### Crystals of two elements: selection by density of states near the Fermi level

Calculations with vdW-DF3-opt2 in Quantum ESPRESSO, made for one candidate at a time, are used to identify which of 8 crystals of two elements has a density of states near the Fermi level of 0.46 states/eV per atom, within 0.01 states/eV per atom. Before these calculations, all structures had been relaxed using r2SCAN.

Each candidate's mean atomic mass, known beforehand, is given in the following table.

| candidate | structure | mean atomic mass (u) |
|---|---|---|
| TaPd3 | P6_3/mmc | 125.1 |
| Y3N2 | R-3m | 58.9 |
| NbAu2 | P6/mmm | 162.3 |
| TaNi3 | P6_3/mmc | 89.3 |
| Nb4N3 | I4/mmm | 59.1 |
| Sc3N2 | R-3m | 32.6 |
| VS | I4_1md | 41.5 |
| Ni3Sn | P6_3/mmc | 73.7 |

Among crystals of two elements, a higher mean atomic mass has mostly gone with a lower density of states near the Fermi level in earlier results. The choice of candidate follows this.

The search starts with Y3N2, whose density of states near the Fermi level is found to be 0.66 states/eV per atom. Since the result exceeds the target, the next candidate is TaPd3, with a higher mean atomic mass of 125.1 u. Its result is 0.49 states/eV per atom. A higher mean atomic mass is needed after this high result, and NbAu2, at 162.3 u, is calculated next, giving 0.34 states/eV per atom. The search ended without a match. Based on the results gathered and the rule that guided the search, the wanted crystal was expected to have a mean atomic mass between 125.1 u and 162.3 u, yet none of the untried candidates fell within that range. The closest result was that of TaPd3, at 0.49 states/eV per atom.